The biaxial strain in the (0001) plane at which HfSiC2 (R3m) reaches the wanted volume per atom

You wanted to know what biaxial strain in the (0001) plane brings the volume per atom of HfSiC2 (R3m) to 13.54 Å³, give or take 0.01 Å³. I ran MACE-MPA-0 calculations in MACE 0.3.16 to find out. I should mention that I'm limited to -0.5, 0, +0.5 and +1 %, and runs at any other setting aren't possible.

At -0.5 %, the starting point, the result was 13.37 Å³. So far the value had come out too low. As stretching a crystal usually gives it more volume, the sensible next step was 0 %, and that run gave 13.45 Å³.

Going by a straight line through the two most recent runs, the target should lie near +0.56 %. I used the nearest available setting, +0.5 %, which gave 13.54 Å³. That falls within the tolerance, so no further runs were needed.